The task is to find which of 10 crystals of space group P-6m2 has a density of 6.42 g/cm³, within 0.10 g/cm³. The density is computed with PBE in VASP, one candidate at a time.

For each candidate the mean atomic mass is known in advance. The values are as follows.

```
candidate  mean atomic mass (u)
InAg9Bi2                    125
GaCu6Bi                      82
Ag6TeC                       98
CoPtSeS                      91
Ni2SbAs                      79
In2CdSnO6                    56
In2SbAs3                     96
MgCd3                        90
ZrWSi2                       83
PdPtSnBi                    157
```

Among crystals of space group P-6m2, a higher mean atomic mass has mostly gone with a higher density in earlier results, and this guides which candidate to try next.

The calculation for PdPtSnBi, our first candidate, returns 11.80 g/cm³.

Since the value is too high, the next choice is Ni2SbAs, whose mean atomic mass of 79 u is lower. It yields 8.09 g/cm³.

That is above the target, so the next candidate should have a lower mean atomic mass: In2CdSnO6, whose mean atomic mass is 56 u. It gives 6.41 g/cm³.

This crystal meets the target of 6.42 g/cm³ within the tolerance, so it is the one we were looking for, found after three runs.